I ask at which biaxial strain in the (111) plane the band gap of Li2O (antifluorite) reaches 5.23 eV, within 0.01 eV, and answer this with PW91 calculations in PySCF. For the crystal structures, I relied on a prior relaxation performed with PBEsol. Only the settings -1.6, -0.8, 0, +0.8 and +1.6 % could be computed, so the answer has to be chosen from among them.

I begin at 0 %, where I find 5.28 eV.

This is too high, and a single run does not show which direction to take, so I run a second calculation at +1.6 %. It gives 5.18 eV.

Drawing a straight line through the two most recent results, I place the target at about +0.80 %. The calculation at +0.8 %, the closest setting available, yields 5.23 eV.

This is close enough to 5.23 eV to meet the tolerance, and I stopped there.